Tuning the lattice parameter c of InAu2Pd (P4/mmm) by share of In replaced by Bi

Here the share of In replaced by Bi is varied until the calculated lattice parameter c of InAu2Pd (P4/mmm) lies within 0.0200 Å of 4.4614 Å. All runs use PBEsol in VASP. The available settings are 0, 25, 50, 75 and 100 %, and runs at any other setting are not possible.

Starting at 25 %, the workflow obtains 4.2358 Å.

Because the result is too low and one run cannot tell which way to go, 75 % is tried as a second setting, giving 4.4490 Å.

Since the result falls inside the tolerance, the search is complete after two runs.